Which of 13 crystals that contain tantalum has a volume per atom of 13.7 Å³, within 0.4 Å³? The volume per atom is calculated with r2SCAN in VASP 6.6.1, one candidate at a time. The following table gives the known mean atomic mass for every candidate.

<table>
<tr><th>candidate</th><th>structure</th><th>mean atomic mass (u)</th></tr>
<tr><td>TaAl5CuMo</td><td>P4/mmm</td><td>59</td></tr>
<tr><td>Ta2C</td><td>CdI2 type</td><td>125</td></tr>
<tr><td>TaReSi</td><td>Ima2</td><td>132</td></tr>
<tr><td>K2TaVO6</td><td>P4/mmm</td><td>41</td></tr>
<tr><td>Ta3GeSn2</td><td>P3m1</td><td>142</td></tr>
<tr><td>TaNbCN</td><td>P-6</td><td>75</td></tr>
<tr><td>TiTaCuRu</td><td>F-43m</td><td>98</td></tr>
<tr><td>Ta2Mo2Si5Ge3</td><td>Amm2</td><td>76</td></tr>
<tr><td>Ta2Al</td><td>P4_2/mnm</td><td>130</td></tr>
<tr><td>Ta3Te5Se</td><td>Cm</td><td>140</td></tr>
<tr><td>TaWMo4</td><td>Cmme</td><td>125</td></tr>
<tr><td>Ti3TaMn4</td><td>Fmmm</td><td>68</td></tr>
<tr><td>TaRu6W</td><td>P4/mmm</td><td>121</td></tr>
</table>

Guide for the search: in earlier results for crystals that contain tantalum, a higher mean atomic mass mostly came with a larger volume per atom.

The calculation for TiTaCuRu, the first candidate, gives 15.0 Å³. The value exceeds the target. A crystal with a lower mean atomic mass is next, Ta2Mo2Si5Ge3 with 76 u, and it gives 14.6 Å³. This is too high, so the next candidate has a lower mean atomic mass: Ti3TaMn4, at 68 u. It gives 13.3 Å³. The match is within the tolerance, so the search over crystals is complete.